We look for a crystal among 11 crystals that contain tantalum with a mean nearest-neighbour distance of 1.96 Å, to within 0.03 Å. Each candidate is calculated separately, using vdW-DF-cx in SIESTA. Each candidate's mean atomic mass is known in advance. The values are:

```json
[
  {"candidate": "Ta2SeS4", "structure": "C2/m", "mean atomic mass (u)": 81.30},
  {"candidate": "TaSiC2", "structure": "P-4m2", "mean atomic mass (u)": 58.26},
  {"candidate": "TaIN", "structure": "P3m1", "mean atomic mass (u)": 107.29},
  {"candidate": "TaCuS2", "structure": "P6_3mc", "mean atomic mass (u)": 77.15},
  {"candidate": "TaNb3N4O4", "structure": "Cm", "mean atomic mass (u)": 48.31},
  {"candidate": "TaNb", "structure": "CsCl type", "mean atomic mass (u)": 136.93},
  {"candidate": "TiTa2Mo2Se10", "structure": "P3m1", "mean atomic mass (u)": 92.76},
  {"candidate": "TaWN", "structure": "P3m1", "mean atomic mass (u)": 126.27},
  {"candidate": "TaN", "structure": "P-62m", "mean atomic mass (u)": 97.48},
  {"candidate": "TaCo2Ag", "structure": "P4/mmm", "mean atomic mass (u)": 101.67},
  {"candidate": "Hf3TaN4", "structure": "R-3m", "mean atomic mass (u)": 96.56}
]
```

Earlier results for crystals that contain tantalum show that those with a higher mean atomic mass mostly have a larger mean nearest-neighbour distance. This guides which candidate to try next. The search begins with TaNb, whose mean nearest-neighbour distance is 2.84 Å. The result is above the target. We move to a crystal with a lower mean atomic mass, TaNb3N4O4 at 48.31 u, and obtain 1.95 Å. That settles it after two runs: this crystal is the one we were looking for.